The question is which share of C replaced by Ge gives SiC (zinc blende) a maximum zone-centre vibration frequency of 731.33 cm⁻¹, within a tolerance of 30.00 cm⁻¹. Each step is a calculation with PET-OMAD-S, carried out in UPET. Because runs can only be performed at 0, 25, 75 and 100 %, the question comes down to choosing among these settings.

To begin with, a run at 0 % gives 812.96 cm⁻¹.

The search began at the edge of the range, where the result turned out too high. That narrowed the options to settings on one side only, and the following run, with 75 %, gives 572.86 cm⁻¹.

Fitting a straight line to the last two points puts the target near 25 %. At 25 %, the nearest setting available, the result is 663.22 cm⁻¹.

Settings 0 % and 25 % sit next to each other in the available range, and the target of 731.33 cm⁻¹ falls between their results. Neither is close enough to count, however. The best that can be offered is 25 %, which gives 663.22 cm⁻¹, together with a linear estimate of about 14 % for where the target would be reached.